### TiVGa5 (Pmc2_1): setting the volume per atom by biaxial strain in the (010) plane

This section looks for the biaxial strain in the (010) plane that brings the volume per atom of TiVGa5 (Pmc2_1) to 16.055 Å³ within 0.050 Å³. Each run is a PBE calculation in VASP. Runs can only be done at the following settings: -1, 0, +1 and +2 %.

At -1 %, our first calculation gives 15.925 Å³. A value that is too low has to be corrected, and because stretching a crystal usually gives it more volume, the correction means going to +1 %. That run gives 16.398 Å³. The linear estimate from the last two runs is about -0.5 %. At 0 %, the nearest available setting, we get 16.158 Å³. No available setting hits the target. The settings -1 % and 0 % are neighbours, and 16.055 Å³ falls between their results without either coming close enough. The best we have is 0 %, which gives 16.158 Å³. Interpolating linearly between them, the target would be reached at about -0.4 %.